To find a crystal among 10 crystals that contain cadmium with a volume per atom of 25.21 Å³ (within 0.80 Å³), candidates were calculated one after another at the PBE level using GPAW 26.7.0.

For every candidate, the mean atomic mass was available beforehand and is given below.

| candidate | structure | mean atomic mass (u) |
|---|---|---|
| Cd8Te6SeS | Pmm2 | 111.0 |
| MgCd4Se5 | R3m | 86.9 |
| Cd3Si3B2C2 | P-6m2 | 46.7 |
| CdCu6Cl8 | Fm-3m | 51.8 |
| Cd6SeS5 | C2/m | 76.1 |
| ZnCd4Te5 | Imm2 | 115.3 |
| MgZn5Cd2Te8 | P3m1 | 99.8 |
| Li2ZnCdP2 | P-4m2 | 42.3 |
| Mg2CdO3 | Immm | 34.8 |
| Cd2As2O7 | C2/m | 44.2 |

Since earlier results for crystals that contain cadmium show that a higher mean atomic mass mostly goes with a larger volume per atom, the candidates are chosen with this in mind.

Calculated first, ZnCd4Te5 has a volume per atom of 34.46 Å³.

The value lies above the target, and the next candidate, MgCd4Se5, has a lower mean atomic mass of 86.9 u. It yields 29.02 Å³.

A linear estimate from the last two results places the target near a mean atomic mass of 67.0 u. The closest remaining candidate is Cd6SeS5, with 76.1 u. It gives 21.13 Å³.

The search therefore concludes without finding a suitable crystal. According to the guiding rule and the values obtained so far, the mean atomic mass of the wanted crystal should lie between 76.1 u and 86.9 u, but every untried candidate lies outside this window. The nearest value, 29.02 Å³, was found for MgCd4Se5.